Biaxial strain in the (001) plane needed for a given mean nearest-neighbour distance in Pt3Se4S2 (C2/m)

We search for the biaxial strain in the (001) plane that brings the mean nearest-neighbour distance of Pt3Se4S2 (C2/m) to 2.4450 Å. The tolerance is 0.0010 Å. All runs use PBE+D3(BJ) in the unnamed plane-wave code. We can run at -2.4, -1.6, -0.8 and 0 %. No other settings are possible.

First run: at 0 %, the value is 2.4582 Å. The value so far is too high. We know that stretching a crystal usually moves its atoms apart. This points to −1.6 % as the next setting. It gives 2.4453 Å. This falls within the tolerance of the target value, 2.4450 Å. The search ends after two runs.